**Which of the crystals with the cubic perovskite structure reaches the wanted effective hole mass?**

This page follows a search among 11 crystals with the cubic perovskite structure for an effective hole mass of 0.922 mₑ, within 0.040 mₑ. Each candidate gets its own r2SCAN calculation in VASP. Earlier calculations give the minimum direct gap for every candidate, as the following table shows.

| candidate | minimum direct gap (eV) |
|---|---|
| CsSrH3 | 3.248 |
| TaAgO3 | 2.585 |
| TlPbI3 | 1.643 |
| NaGeI3 | 0.372 |
| TlGeI3 | 0.344 |
| TlPbBr3 | 1.962 |
| LuYO3 | 1.200 |
| YBO3 | 4.010 |
| CaSiO3 | 5.882 |
| HfSnO3 | 2.133 |
| LiPbBr3 | 1.998 |

Earlier results for crystals with the cubic perovskite structure suggest a rule of thumb. If the minimum direct gap is larger, the effective hole mass is mostly larger as well, and this steers the search.

Our first calculation, for HfSnO3, yields 0.413 mₑ. Too low, so we pick YBO3, with a larger minimum direct gap of 4.010 eV, and get 0.725 mₑ. Since the value is too low, we try CaSiO3, which has a larger minimum direct gap (5.882 eV). It gives 0.884 mₑ. This crystal meets the target of 0.922 mₑ, so the search ends after three runs.